The question is which of 13 crystals of space group P3m1 that contain nitrogen has an elastic constant C13 of 43.0 GPa, within 4.0 GPa. The elastic constant C13 is calculated for one candidate at a time with PET-MAD-S 1.6 in UPET 0.3.1.

Listed below is the volume per atom of every candidate, as obtained in earlier calculations.

```
candidate     volume per atom (Å³)
HfHgSbN                       24.7
Ti2W3CN4                      10.0
Nb2W2CN3                      10.6
Al6SbAs3N2                    19.2
ZrV5CN5                        9.1
TaAl2WN4                      11.4
ZrHfNbN3                      11.6
TaNb2VN4                      10.3
YScIn2N4                      15.8
ScAlIn4As5N                   25.1
GaAlN2                        10.9
Nb2Mo2CN3                     10.6
Y3ScIn4B4N12                  12.5
```

In earlier results for crystals of space group P3m1 that contain nitrogen, the elastic constant C13 is mostly lower where the volume per atom is larger. This is used to choose the next candidate.

1. A first calculation, for Ti2W3CN4, yields an elastic constant C13 of 133.6 GPa.
2. The value lies above the target, so the search turns to a larger volume per atom and takes HfHgSbN, at 24.7 Å³. This gives 47.5 GPa.
3. This is too high, so a crystal with a larger volume per atom is next: ScAlIn4As5N, with 25.1 Å³. It gives 45.8 GPa.

Its value matches the target of 43.0 GPa within the tolerance, so the search ends here.